Band gap across crystals that contain bromine and the search for a target value

Among 11 crystals that contain bromine, I looked for one with a band gap of 0.88 eV to within 0.20 eV. The calculations were done with r2SCAN+D3(BJ) in VASP, one candidate at a time. The structures used here come from an earlier relaxation with PBEsol, not with the method used for these values. The mean atomic mass of each candidate is already known and is listed below.

<table>
<tr><th>candidate</th><th>structure</th><th>mean atomic mass (u)</th></tr>
<tr><td>Cs2GePbBr6</td><td>P4/mmm</td><td>102.51</td></tr>
<tr><td>NaZnHBr2</td><td>Pmmm</td><td>49.84</td></tr>
<tr><td>Cs2GeSnBr6</td><td>P4/mmm</td><td>93.66</td></tr>
<tr><td>NaBr</td><td>rock salt</td><td>51.45</td></tr>
<tr><td>RbBr</td><td>rock salt</td><td>82.69</td></tr>
<tr><td>Cs5Br2Cl3</td><td>Immm</td><td>93.07</td></tr>
<tr><td>CsGeBr3</td><td>R3m</td><td>89.05</td></tr>
<tr><td>Na3Li3Br2Cl4</td><td>C2/m</td><td>32.62</td></tr>
<tr><td>Rb3NaBr4</td><td>Pm-3m</td><td>74.88</td></tr>
<tr><td>Na5LiBr2Cl4</td><td>C2</td><td>35.29</td></tr>
<tr><td>RbNa3Br4</td><td>Pm-3m</td><td>59.26</td></tr>
</table>

The choice was guided by earlier results for crystals that contain bromine, where those with a higher mean atomic mass mostly had a smaller band gap.

1. The first candidate was Rb3NaBr4, with a band gap of 4.58 eV.
2. Too high, so the search moved to a higher mean atomic mass. The next candidate, Cs2GeSnBr6 with 93.66 u, gave 0.00 eV.
3. Drawing a straight line through the last two results, the target should lie near a mean atomic mass of 90.05 u. The closest remaining candidate is CsGeBr3 (89.05 u), which gave 0.69 eV.

That matches the target of 0.88 eV within the tolerance, so this is the crystal I was looking for. It took three runs to find it.